**Search among crystals that contain oxygen for a specified band gap**

A band gap of 7.096 eV, within 0.200 eV, was sought among 12 crystals that contain oxygen by calculating one candidate at a time with PBE0 in VASP. The geometries were taken from an earlier relaxation with PBE. Known values of mean atomic mass for the candidates are given in the table.

| candidate | mean atomic mass (u) |
|---|---|
| Na3TaH6O7 (R3) | 21.64 |
| ScInO3 (R3c) | 41.55 |
| La3Si2N3O4 (Immm) | 48.24 |
| Li2NbBiO6 (R3) | 41.18 |
| ErNbO4 (Cmmm) | 54.03 |
| BaTiO3 (Amm2) | 46.64 |
| Hf3TiO8 (C2/m) | 59.28 |
| ZrSiO4 (F-43m) | 30.55 |
| ZnSnO2 (P3m1) | 54.02 |
| Li8HfO6 (R-3) | 22.00 |
| Ba3Ti2SnO9 (P4/mmm) | 51.36 |
| TiO2 (P3_221) | 26.62 |

In the search, use was made of the tendency, seen in earlier results for crystals that contain oxygen, of a higher mean atomic mass to go mostly with a smaller band gap.

For ErNbO4, the first candidate, the calculation gave 4.591 eV. As the value fell short of the target, ZrSiO4, whose mean atomic mass is lower at 30.55 u, was calculated next and gave 7.157 eV. This crystal was therefore identified as the one sought, after two runs.